# Finding the biaxial strain in the (100) plane at which W4SeS7 (Cm) reaches a target minimum direct gap

For W4SeS7 (Cm), we look for the biaxial strain in the (100) plane that gives a minimum direct gap of 1.892 eV within 0.008 eV. Each run is a calculation with GFN1-xTB in tblite. Only the settings -2.4, -1.6, -0.8 and 0 % can be used in the calculations.

We begin at 0 % and obtain 1.906 eV.
An initial value above the target, obtained at the limit of the range, left settings on only one side to try. Next was -1.6 %: 1.812 eV.
The target lies between the results at -1.6 % and 0 %, so the next run is made at -0.8 %, between them. It gives 1.887 eV.
Since this is within the tolerance, the search is complete.